Here the thickness of a film with (100) faces is varied until the calculated ionisation energy of TiO2 (P4_2/mnm) lies within 0.020 eV of 8.815 eV. All runs use HSEsol in VASP. Before these calculations, the crystal structures had been relaxed with a different method, PBEsol. Runs are possible only at the following settings: 4.6, 6.9, 9.2 and 11.5 Å.

The initial run is made at 6.9 Å and returns 8.954 eV. As the result is too high and the direction of change is not yet known, the workflow tries 4.6 Å next and obtains 9.168 eV.

The last step moved the value the wrong way, so the next run is at 9.2 Å, on the other side, and gives 8.823 eV. The value is close enough to the target, and the workflow ends the search at this point.

Each run mentioned above appears in the table below, listed in the order of execution.

```
thickness (Å)  ionisation energy (eV)
6.9                             8.954
4.6                             9.168
9.2                             8.823
```